The question here is at which pressure the lattice parameter c of AlGaPN (R3m) reaches 17.343 Å, within 0.020 Å. I answered it with r2SCAN calculations in the unnamed plane-wave code. The calculations can only be done at 0, 2.5, 5 and 10 GPa.

The search begins at 5 GPa. Here the result is 17.260 Å. So far the result is too low. Since pressure usually shortens the lattice parameters, the next setting should be 2.5 GPa. The run with 2.5 GPa gives 17.350 Å. This value is close enough to 17.343 Å. No further runs are needed. Interpolation between the runs suggests that 17.343 Å is reached exactly at about 2.69 GPa.